Adjustment of pressure to reach a prescribed lattice parameter c for ZrHfSi2O8 (I-4m2)

The pressure at which the lattice parameter c of ZrHfSi2O8 (I-4m2) reaches 5.9264 Å within 0.0060 Å is sought. It is determined by PET-MAD-S 1.6 calculations with UPET 0.3.1. Calculations can be carried out only at 0, 5, 10, 15 and 20 GPa.

The calculation at 0 GPa yields 5.9825 Å.
It is known that pressure usually shortens the lattice parameters. With the current value too high, 10 GPa was therefore chosen next, and 5.9234 Å was obtained.
Since the target is reached within the tolerance, the search is complete.